Which of 11 crystals that contain chromium has a density of 5.570 g/cm³, within 0.200 g/cm³? To find out, we calculate the density with PBEsol in the unnamed plane-wave code, one candidate at a time. Here are the candidates with their mean atomic mass, which is known in advance.

| candidate | structure | mean atomic mass (u) |
|---|---|---|
| Cr2AlC | P6_3/mmc | 36 |
| Cr3Ru | Pm-3n | 64 |
| CrO2 | P6_3/mmc | 28 |
| CrI3 | BiI3 type | 108 |
| CsCr3Sb5 | P6/mmm | 100 |
| AlCrB | Cmcm | 30 |
| CrB4 | Immm | 19 |
| NbCr2 | cubic Laves | 66 |
| CrAgSe2 | R3m | 79 |
| AlCr3B4 | Pmmm | 28 |
| CrMo3 | Cu3Au type | 85 |

A useful guide here comes from earlier results for crystals that contain chromium. In these, a higher mean atomic mass is mostly found together with a higher density, and we chose candidates accordingly.

The calculation for AlCrB, the first candidate, gives 4.930 g/cm³.

The result is below the target. Following the rule of thumb, we turn to a higher mean atomic mass and try Cr2AlC (36 u), which gives 5.501 g/cm³.

This crystal is therefore the one we set out to find, with 5.570 g/cm³ as the target, and no further candidates needed checking.